This entry seeks the biaxial strain in the (100) plane at which WGe2 (I4/mmm) has a density of 11.86 g/cm³. A deviation of 0.02 g/cm³ is accepted. The runs use PBE in GPAW 26.7.0. The permitted settings are -0.5, 0, +0.5 and +1 %. Runs at other settings are not possible.

A first calculation at 0 % yields 11.81 g/cm³.

The value so far is too low. It is known that stretching a crystal usually lowers its density. The next setting is chosen on the side this points to. That setting is -0.5 %. It gives 11.89 g/cm³.

Between -0.5 % and 0 % there is no further setting. Their results enclose the target of 11.86 g/cm³. Each misses the tolerance. The best available result is 11.89 g/cm³, from -0.5 %. Interpolating linearly gives about -0.31 % for the target.